### Matching a target density within crystals that contain lithium

Among 9 crystals that contain lithium, you look for a density of 4.964 g/cm³, with a tolerance of 0.200 g/cm³. The calculations run one by one in UPET 0.3.1 with PET-MAD-S 1.6.

The table below lists the mean atomic mass of every candidate, which is already known.

```
candidate    structure  mean atomic mass (u)
LiGeBO4            I-4                  22.1
LiTaS3             R3c                  56.8
LiH          rock salt                   4.0
Li2Au           I4/mcm                  70.3
LiIn2Cu3         P-3m1                  71.2
LiCuHgPbTe4        I-4                 123.6
Li2Si2O5          Ccc2                  16.7
Li3Bi            Fm-3m                  57.4
SrLi4Se2Cl2     P4/mmm                  38.2
```

For crystals that contain lithium, previous calculations show that mean atomic mass and density mostly rise together. A higher mean atomic mass thus points to a higher density, and we choose accordingly.

For LiCuHgPbTe4, the first candidate, you obtain 6.306 g/cm³. That is too high, so the next candidate has a lower mean atomic mass: LiIn2Cu3, with 71.2 u. It gives 6.583 g/cm³. Contrary to the rule, LiIn2Cu3 moves away from the target. So the mean atomic mass is only part of the picture, and the search goes on. Since the value exceeds the target, SrLi4Se2Cl2 comes next, with a lower mean atomic mass of 38.2 u. It gives 2.644 g/cm³. A linear estimate from the last two results points to a mean atomic mass near 57.6 u. The closest remaining candidate is Li3Bi (57.4 u), which yields 5.088 g/cm³. The value is close enough to 4.964 g/cm³, so this crystal is the answer.